**A screen of crystals that contain niobium by product of resistivity and mean free path**

The question here is which of 9 crystals that contain niobium reaches a product of resistivity and mean free path of 13.23 ×10⁻¹⁶ Ω m², within 0.30 ×10⁻¹⁶ Ω m². Candidates are calculated one after the other with PBEsol, using VASP. Earlier calculations give the Fermi velocity for every candidate, as shown in the following table.

| candidate | structure | mean Fermi velocity (×10⁵ m/s) |
|---|---|---|
| NbW | CsCl type | 8.38 |
| TiNbC2 | R-3m | 6.15 |
| NbSiC2 | R3m | 3.42 |
| NbNi3 | I4/mmm | 4.06 |
| TiNbPC | R3m | 3.39 |
| Nb2CuRu | P4mm | 3.46 |
| NbIr | P4/mmm | 6.23 |
| NbWMo2 | P4/mmm | 7.31 |
| HfNbSi2 | P4/mmm | 4.00 |

Among crystals that contain niobium, earlier results suggest that the product of resistivity and mean free path mostly falls as the Fermi velocity rises. The search uses this to choose the next candidate.

TiNbC2 is calculated first, with a result of 9.98 ×10⁻¹⁶ Ω m². Too low, so the next choice is NbNi3, whose Fermi velocity is lower (4.06 ×10⁵ m/s). The result is 13.21 ×10⁻¹⁶ Ω m². This crystal meets the target of 13.23 ×10⁻¹⁶ Ω m², which ends the search.